Runs with LDA in CP2K determine at which biaxial strain in the (001) plane the density of CaMgAl8Co2 (Cmmm) comes to 3.30 g/cm³, within 0.01 g/cm³. Only the settings -1, 0, +1 and +2 % are accessible to the calculations.

At 0 %, the first run yields 3.26 g/cm³. Because stretching a crystal usually lowers its density, a value that is too low points to the next setting, −1 %. It gives 3.30 g/cm³. This satisfies the target within tolerance, and the search ends.